We search for the pressure that brings the density of TiVSi4 (F222) to 4.61 g/cm³ ± 0.01 g/cm³, using PBEsol in Quantum ESPRESSO 7.5. Runs are restricted to 0, 1.5, 3 and 6 GPa, with no intermediate settings possible.

The search begins at 1.5 GPa, with a result of 4.51 g/cm³. The current value is too low. It is known that pressure raises the density. Accordingly, 3 GPa comes next and yields 4.55 g/cm³. A straight line through the two latest results crosses the target at roughly 5.3 GPa. With 6 GPa as the nearest available setting, the run gives 4.62 g/cm³. This meets the target within the tolerance, which ends the search.

All runs described above are listed below in the order they were made.

| pressure (GPa) | density (g/cm³) |
|---|---|
| 1.5 | 4.51 |
| 3 | 4.55 |
| 6 | 4.62 |